Search over biaxial strain in the (010) plane for the target minimum direct gap of Si6Ge3Sn3N16 (P1)

The goal is the biaxial strain in the (010) plane that brings the minimum direct gap of Si6Ge3Sn3N16 (P1) to 2.964 eV, with a tolerance of 0.007 eV. The runs use LDA in CP2K 2026.2. Before these calculations, we relax all crystal structures with r2SCAN. For this question, the workflow performs runs at -2.25, -1.5, -0.75 and 0 % and at no intermediate setting.

A first run at 0 % returns 2.821 eV. The first run uses a setting at the end of the available range and gives a value that is too low. Only settings on one side remain, so the next run uses -0.75 %, which gives 2.883 eV.

A straight line through the two latest results meets the target near -1.73 %, so the next run uses -1.5 % and returns 2.930 eV. The last two runs, joined by a straight line, point to roughly -2.04 %. At -2.25 %, the nearest available setting, the result is 2.960 eV. The result matches the target of 2.964 eV within the tolerance, and the search stops after four runs.